## Matching a target substitution energy within point defects in crystals that contain germanium

Among 8 point defects in crystals that contain germanium, you look for a substitution energy of 0.55 eV, with a tolerance of 0.10 eV. The calculations run one by one in the unnamed code with r2SCAN. Earlier calculations give the change in volume per atom for every candidate. We collect these values in the following table.

```
candidate   crystal structure                      defect  change in volume (%)
Si3GeSn                   R3m  Al-doped, cell of 30 atoms                   0.6
GeSn7                   P-43m   P-doped, cell of 32 atoms                   0.2
ZnCu2GeTe4                I-4  Ga-doped, cell of 32 atoms                   1.1
Cu2GeTeS2                Imm2   P-doped, cell of 30 atoms                   0.0
Si5Ge7                     C2  Bi-doped, cell of 36 atoms                   1.9
Ge3As4                   P31c   O-doped, cell of 28 atoms                  -2.3
Ge3N4                  P6_3/m  Zn-doped, cell of 42 atoms                   1.2
WSiGe                      Cm  Al-doped, cell of 45 atoms                  -0.1
```

The choice follows a trend from earlier results for point defects in crystals that contain germanium. Where the change in volume per atom is larger, the substitution energy is mostly higher as well.

The first candidate is Al-doped WSiGe, and its substitution energy comes out as -0.88 eV. To raise the value, you take Zn-doped Ge3N4, with a larger change in volume per atom (1.2 %), and obtain 3.44 eV. A straight line through the two latest results reaches the target at a change in volume per atom of about 0.3 %. The best match left is P-doped GeSn7 (0.2 %), and it yields 0.48 eV. The value is close enough to 0.55 eV, so this crystal is the answer.